The aim is to find the strain along [100] under uniaxial stress that brings the uniaxial stress of CrW2CN2 (Amm2) to -4.713 GPa within 0.900 GPa, using PBEsol calculations performed in VASP. The available runs are restricted to the settings -1, -0.5, +0.5 and +1 %.

A first calculation at +1 % gives 8.619 GPa. The last value was too high. Because more stretching needs more tensile stress, the search continued at +0.5 %, where the value is 4.359 GPa. A linear estimate from the last two runs places the target near -0.56 %. The closest setting available, -0.5 %, yields -4.485 GPa. This meets the target within the tolerance, and the search is concluded.

All calculations are collected in the following table, in order of execution.

| strain (%) | uniaxial stress (GPa) |
|---|---|
| 1 | 8.619 |
| 0.5 | 4.359 |
| -0.5 | -4.485 |